Which of 12 crystals of space group I4mm has an elastic constant C44 of 27 GPa, give or take 4 GPa? To answer this, we calculate the elastic constant C44 of one candidate after another, using PET-OMAD-S in UPET 0.3.1.

The table below lists the volume per atom of every candidate, taken from earlier calculations.

| candidate | volume per atom (Å³) |
|---|---|
| BaGa3Pt | 21.4 |
| VSiGe | 13.4 |
| Ti2NbCN2 | 9.9 |
| Pt6BiSb | 17.0 |
| Nb2VCN2 | 10.1 |
| Cs2PbI5Br | 42.4 |
| Hf2NbCN2 | 11.4 |
| SrAuGe3 | 21.2 |
| TaNbWC3 | 10.7 |
| Zr2NbCN2 | 11.6 |
| NaYZnN2 | 14.9 |
| TiTaWC3 | 10.4 |

Among crystals of space group I4mm, earlier results show that the elastic constant C44 is mostly lower when the volume per atom is larger, which gives us a sensible order in which to test the candidates. Our first choice is Hf2NbCN2. Its elastic constant C44 is 121 GPa. Since we are above the target, the next candidate should have a larger volume per atom. We choose SrAuGe3, whose volume per atom is 21.2 Å³, and get 29 GPa. With this result the search is over, because this crystal is the one being sought.